We seek, among 15 crystals of space group I-4, a crystal with a formation energy of -1.5968 eV/atom. A deviation of 0.1000 eV/atom is accepted. Each candidate is calculated separately with PBE, using GPAW 26.7.0.

The volume per atom of each candidate is known from earlier calculations. The values are listed below.

```
candidate   volume per atom (Å³)
AlGaCdTe4                 33.587
ZrHfSn2O8                 11.658
ZrHfSi2O8                 10.030
GeSnSe4                   31.872
AlInCdTe4                 34.946
GaCuBSe4                  21.068
LiIn2AgS4                 24.315
BAsO4                     12.003
YNbSi2O8                  10.212
Ga2CdTe4                  33.509
MgHg4Te4Se                35.001
ZrHfGe2O8                 10.702
Be2SiGeAs4                19.885
In2CuAgS4                 23.443
SnCO4                     13.042
```

We draw on earlier results for crystals of space group I-4. In these, a larger volume per atom usually comes with a higher formation energy. The search is guided accordingly. The first candidate is SnCO4. Its formation energy comes out as -1.1905 eV/atom. The value is too high. A smaller volume per atom is called for, so YNbSi2O8 comes next (10.212 Å³). The result is -2.7887 eV/atom. The last two results define a straight line. It reaches the target at a volume per atom of about 12.323 Å³. Among those left, BAsO4 is closest, at 12.003 Å³, and gives -1.6294 eV/atom. The result matches the target of -1.5968 eV/atom. This crystal is the one sought.